GFN1-xTB calculations in tblite 0.8.0 are used to find the share of As replaced by P that gives GaAs (zinc blende) a transverse speed of sound of 2.723 km/s. A result within 0.030 km/s counts as a match. Only 0, 25, 50 and 75 % can be used as settings.

The search starts at 75 %. The result there is 2.919 km/s.

The first run sat at the edge of the available settings. It came out too high. Settings on only one side are left to try. The run with 50 % gives 2.714 km/s.

The result meets the target within the tolerance. No further runs are needed.

The setting for exactly 2.723 km/s is about 51.1 %, by interpolation between runs.